**The pressure at which Ni4Si3Ge (Pm) reaches a given volume per atom**

At which pressure does the volume per atom of Ni4Si3Ge (Pm) reach 11.62 Å³, within 0.05 Å³? Calculations with PBE in VASP answer this. The choice of setting is limited to 0, 4, 8 and 16 GPa.

First run: 0 GPa. Result: 12.60 Å³.

At this point the value is too high. The next setting follows from a known fact: pressure lowers the volume per atom. So we take 4 GPa. This gives 12.30 Å³.

Draw a straight line through the last two results. It meets the target near 13.1 GPa. So the next run is at 16 GPa, which gives 11.59 Å³.

This is within the tolerance of the target value. We stop here after three runs.